Calculations with HSE06 in the unnamed code, one candidate at a time, look for an effective hole mass of 0.994 mₑ within 0.020 mₑ among 9 crystals that contain sulfur. Before these calculations, all structures were relaxed with r2SCAN+rVV10.

The band gap of the candidates, from earlier calculations:

<table>
<tr><th>candidate</th><th>structure</th><th>band gap (eV)</th></tr>
<tr><td>Mo4TeS7</td><td>Cm</td><td>1.068</td></tr>
<tr><td>W3Te2S4</td><td>P1</td><td>1.431</td></tr>
<tr><td>W2Te3S</td><td>Cm</td><td>1.142</td></tr>
<tr><td>W3Te4S2</td><td>P1</td><td>1.330</td></tr>
<tr><td>Mo4Te3S5</td><td>Cm</td><td>1.055</td></tr>
<tr><td>W4Te5S3</td><td>Cm</td><td>1.205</td></tr>
<tr><td>Mo4Te5S3</td><td>Cm</td><td>1.080</td></tr>
<tr><td>PtSnS4</td><td>P2/m</td><td>1.774</td></tr>
<tr><td>MoS2</td><td>P6_3/mmc</td><td>1.471</td></tr>
</table>

In earlier results for crystals that contain sulfur, band gaps and effective hole masses mostly move in opposite directions: a larger band gap usually means a smaller effective hole mass. This guides the choice.

Candidate 1 is MoS2, with an effective hole mass of 0.695 mₑ. Since the result falls short, the next pick has a smaller band gap: W3Te4S2 at 1.330 eV, yielding 1.006 mₑ. Close enough to 0.994 mₑ, so this is the crystal sought.